### Tuning the volume per atom of InSb (wurtzite) by biaxial strain in the (0001) plane

This entry seeks the biaxial strain in the (0001) plane at which InSb (wurtzite) has a volume per atom of 33.5 Å³. A deviation of 0.1 Å³ is accepted. The runs use PBEsol in GPAW. Only the settings -1.5, -1, -0.5 and 0 % are available for runs.

The search starts at 0 %. The value there is 34.3 Å³. It is known that stretching a crystal usually gives it more volume. The value reached so far is too high. The next run therefore uses -1 %. Its result is 33.8 Å³. A straight line through the last two runs reaches the target at about -1.60 %. The nearest available setting is -1.5 %. It gives 33.5 Å³. This value counts as a match for the target of 33.5 Å³. The search ends here.